## Density of crystals of space group Cmmm that contain oxygen: search for a target value

The task is to find which of 9 crystals of space group Cmmm that contain oxygen has a density of 7.694 g/cm³, within 0.100 g/cm³. The density is calculated for one candidate at a time with PBEsol in CP2K. The mean atomic mass of each candidate is already known and is listed below.

| candidate | mean atomic mass (u) |
|---|---|
| Ba2I2O | 108.9 |
| Ta3WO8 | 71.2 |
| NbRuO4 | 43.0 |
| TiNbO4 | 34.1 |
| Ta2O5 | 63.1 |
| AlWO4 | 45.8 |
| ZrTi2Pb3O9 | 63.5 |
| YNbO4 | 41.0 |
| NbAsO4 | 38.6 |

The selection uses a trend from earlier results for crystals of space group Cmmm that contain oxygen: where the mean atomic mass is higher, the density is mostly higher.

For Ta3WO8, the first candidate, the calculated density is 10.416 g/cm³. Too high. Moving to a lower mean atomic mass, the next run is NbAsO4 (mean atomic mass 38.6 u), with a result of 5.300 g/cm³. The linear estimate is a mean atomic mass of about 53.9 u. Among the candidates not yet calculated, AlWO4 is closest with 45.8 u. It gives 7.653 g/cm³. This meets the target of 7.694 g/cm³, so the search ends with this crystal after three runs.